This search looked for the share of B replaced by Al at which B6O (R-3m) had a mean nearest-neighbour distance of 1.8484 Å, within 0.0300 Å. All runs used MACE-MPA-0 in MACE 0.3.16. Only the settings 0, 16.7, 66.7, 83.3 and 100 % were accessible to the calculations.

A first run was made at 100 %. It gave 2.1248 Å. The first result, obtained at the end of the available range, was too high. Only one direction was left to search, and 83.3 % was tried next. It gave 1.9535 Å.

A straight line through the last two runs reached the target at about 73 %. The nearest available setting was 66.7 %, which gave 1.8468 Å. The search ended at 66.7 %, where the result of 1.8468 Å met the target. It had taken three runs.

For reference, the runs described above are given below in the order in which they were performed.

| share replaced (%) | mean nearest-neighbour distance (Å) |
|---|---|
| 100 | 2.1248 |
| 83.3 | 1.9535 |
| 66.7 | 1.8468 |